# The density of In2CdO4 (spinel) as a function of the share of In replaced by Ga

For In2CdO4 (spinel), the aim is a density of 6.44 g/cm³, within 0.02 g/cm³, and the quantity to be varied is the share of In replaced by Ga. The calculations were carried out at the MACE-MPA-0+D3(BJ) level in MACE. Calculations are, however, available only at 0, 25, 50, 75 and 100 %, so the answer must be drawn from these settings alone.

The calculation at 0 % returns 6.79 g/cm³. At the extreme setting tried first, the value came out too high. This leaves only the settings on one side of it, and of these 50 % is the next to be tried, yielding 6.65 g/cm³. The last step went in the right direction but not far enough, so the next run is at 75 %, further on. It gives 6.56 g/cm³. The change was in the right sense but too small, and 100 %, beyond the last setting, is tried next. This yields 6.44 g/cm³. The target of 6.44 g/cm³ is thereby met to within the tolerance, and the search stops here.